For 16 crystals that contain lanthanum, the question is which one reaches a density of states near the Fermi level of 0.770 states/eV per atom within 0.040 states/eV per atom. One candidate after another is calculated with PBEsol, using Quantum ESPRESSO 7.5.

Each candidate's mean atomic mass, known beforehand, is given in the following table.

| candidate | mean atomic mass (u) |
|---|---|
| La5SbN4 (C2/m) | 87.23 |
| LaRu2 (cubic Laves) | 113.68 |
| LaHg2 (P6/mmm) | 180.03 |
| La2VCrO6 (R-3) | 47.68 |
| LaNi2Ge2 (I4/mmm) | 80.31 |
| KLaNb2O6 (I-42m) | 45.98 |
| La3In (Cu3Au type) | 132.89 |
| La3Ni2B2N3 (I4/mmm) | 59.78 |
| La2TiMnO6 (P4/mmm) | 47.66 |
| LaYFe2O6 (I-42m) | 43.55 |
| La2As (I4/mmm) | 117.58 |
| KLaRu2O6 (Imm2) | 47.61 |
| LaNi2B2C (I4/mmm) | 48.32 |
| LaFePS (P4/nmm) | 64.45 |
| LaInPt (P-62m) | 149.60 |
| LaCoAuGe2 (I-4m2) | 108.01 |

Earlier results for crystals that contain lanthanum show that those with a higher mean atomic mass mostly have a higher density of states near the Fermi level, and this guides the choice.

For the first candidate, KLaNb2O6, the density of states near the Fermi level comes out as 0.277 states/eV per atom. Because the last result is too low, LaRu2 is chosen next for its higher mean atomic mass, 113.68 u. It yields 1.365 states/eV per atom. From a straight line through the two latest points, a mean atomic mass of about 76.66 u is expected to meet the target. Next comes LaNi2Ge2, whose mean atomic mass of 80.31 u is the closest available, with a result of 0.795 states/eV per atom. That crystal meets the target of 0.770 states/eV per atom, and the search stops here.